The question was at which biaxial strain in its plane the maximum atomic spin moment of NiO (single layer) would reach 0.878 μB, within 0.005 μB. Calculations with PBEsol in Quantum ESPRESSO were used to answer it. No settings other than -1.5, -0.75, 0, +0.75 and +1.5 % could be used for the runs.

The first run, at 0 %, gave 0.849 μB. The value was too low. Since one run alone did not indicate the direction, a second one followed at +0.75 %, giving 0.879 μB. With this value inside the tolerance, the search was complete after two runs. By interpolation between the runs, exactly 0.878 μB corresponded to about +0.725 %.